The workflow calculates the band gap of 11 crystals of two elements, one at a time. It stops when a result lies within 0.20 eV of 1.67 eV. The calculations use PBE0@PBE in GPAW 26.7.0. rVV10 was used for an earlier relaxation of the crystal structures. The table below gives the known mean atomic mass of each candidate.

| candidate | structure | mean atomic mass (u) |
|---|---|---|
| BN | rock salt | 12.4 |
| MoTe2 | P6_3/mmc | 117.0 |
| MoSe2 | P6_3/mmc | 84.6 |
| WTe2 | R3m | 146.3 |
| BN | P-6m2 | 12.4 |
| BN | P6_3/mmc | 12.4 |
| MoS2 | P6_3/mmc | 53.4 |
| BN | R3m | 12.4 |
| GeS | Pnma | 52.3 |
| SnS2 | CdI2 type | 60.9 |
| MoTe2 | R3m | 117.0 |

Among crystals of two elements, a higher mean atomic mass mostly goes with a smaller band gap. The search uses this to choose the next candidate.

Candidate one is GeS. It yields 2.62 eV. This result is too high. The next candidate therefore has a higher mean atomic mass. It is MoSe2, with a mean atomic mass of 84.6 u. Its result is 1.94 eV. The value is too high. MoTe2 (P6_3/mmc) is calculated next, because its mean atomic mass of 117.0 u is higher. The result is 1.72 eV. This crystal is the one that was looked for. The search ends here.